Looking for the right ionisation energy among films with (100) faces

The question is which of 14 films with (100) faces reaches an ionisation energy of 4.5 eV, give or take 0.1 eV. Each candidate gets its own r2SCAN calculation in GPAW. Let's start from what we have: the band gap of every candidate, known from earlier calculations.

```
candidate,crystal structure,film,band gap (eV)
Si5Ge(100),Imm2,"3.9 Å, H-capped",2.346
Mg2SeS(100),Pmmn,3.8 Å,2.531
ZrS2(100),Pca2_1,9.6 Å,1.496
AlGa4Sb5(100),Imm2,8.7 Å,0.916
LiC(100),Immm,7.3 Å,3.861
GeSnO4(100),I-4m2,3.9 Å,2.878
Au4IN(100),I-4m2,3.6 Å,0.165
Al2InSb3(100),Imm2,8.9 Å,1.087
CsCSN(100),Pnma,7.9 Å,4.770
TiSiO4(100),C2/m,13.3 Å,1.804
Al4InSb4P(100),I-4,19.2 Å,0.821
Al3As2P(100),I-4m2,4.0 Å,2.447
CdHgS2(100),Pmn2_1,6.3 Å,2.009
SnPbTeS(100),Pmmn,8.7 Å,0.662
```

Looking at earlier results for films with (100) faces, we see that a larger band gap usually comes with a higher ionisation energy. That tells us where to look. Our first calculation is for TiSiO4(100), and it gives 6.0 eV. Too high. Next is Au4IN(100), whose band gap is smaller at 0.165 eV, and it gives 4.5 eV. That's within the tolerance of the target, so we have found our crystal.